Our aim was to tune the share of Ni replaced by Ir until the lattice parameter c of Ni2SiGe (Pmm2) came within 0.02 Å of 5.07 Å. All runs were done in CP2K 2026.2 with PBE. The calculations could be done at 0, 25, 50, 75 and 100 % only.

We started at 0 % and got 4.80 Å. The value from the first run, at the extreme setting, was too low. With only one direction left to go, we moved on to 25 %. This run gave 4.91 Å. A straight line through the last two runs reaches the target at about 61 %. The nearest setting we can use is 50 %, and it gives 5.07 Å. This is close enough to 5.07 Å, and we are done after three runs.